For CdSnO2 (P4mm), the lattice parameter c is to be brought to 4.303 Å, within 0.009 Å, by varying the pressure. Calculations with PBE+D3(BJ) in GPAW supply the values. Only the settings 0, 0.5, 1 and 2 GPa can be computed.

Run one is made at 0 GPa and gives 4.349 Å. So far the result is too high. It is known that pressure usually shortens the lattice parameters. The search therefore moves to 1 GPa, which gives 4.255 Å. The last two runs, joined by a straight line, meet the target near 0.49 GPa. Of the available settings, 0.5 GPa is closest. It gives 4.300 Å. This meets the tolerance. The search is complete.